This search targets a uniaxial stress of 4.5 GPa (within 0.5 GPa) for FeP (Pnma), varying the strain along [010] under uniaxial stress. All runs use PBEsol in VASP. Runs can be performed at -2, -1, +1 and +2 %, but not at any intermediate setting.

The first calculation, at -1 %, yields -2.4 GPa.
So far the value is too low. We know that more stretching needs more tensile stress, so the search continues with +2 % and obtains 4.4 GPa.
The result falls within the tolerance, and no further runs are needed.